## Crystals of three elements: finding a match for a target band gap

We're looking among 10 crystals of three elements for one with a band gap of 1.2 eV, to within 0.2 eV. We work through them one by one, using PBE+D3 in GPAW. The structures themselves were relaxed beforehand with r2SCAN. Here's the mean atomic mass of each candidate, which we already know:

```
candidate         mean atomic mass (u)
ZnCd5S6 (Cm)                        68
Ca3LaGe8 (P-4m2)                    70
GaInAs2 (Amm2)                      84
NaNO2 (Imm2)                        17
AlBSb2 (R3m)                        70
AlPO4 (I-4)                         20
ZnIn2Se4 (I-42m)                    87
GaInP2 (Amm2)                       62
MgSiO3 (R-3)                        20
GaInSb2 (P-4m2)                    107
```

Looking at earlier results for crystals of three elements, we see that a higher mean atomic mass usually comes with a smaller band gap. That tells us where to look.

Starting with AlPO4, the result is 5.9 eV.

Since the result is above the target, we pick ZnIn2Se4 with its higher mean atomic mass of 87 u. That gives 0.9 eV.

A straight line through the last two results puts the target at a mean atomic mass of about 83 u. The closest remaining candidate is GaInAs2, at 84 u, and it gives 0.0 eV.

So GaInAs2 took us further from the target, even though mean atomic mass said otherwise. Mean atomic mass is only a rough guide, and the search continues. Since the result is below the target, we pick Ca3LaGe8 with its lower mean atomic mass of 70 u. That gives 0.0 eV.

Too low. Next is GaInP2, whose mean atomic mass is lower at 62 u, and it gives 1.0 eV.

So this is the crystal we were looking for.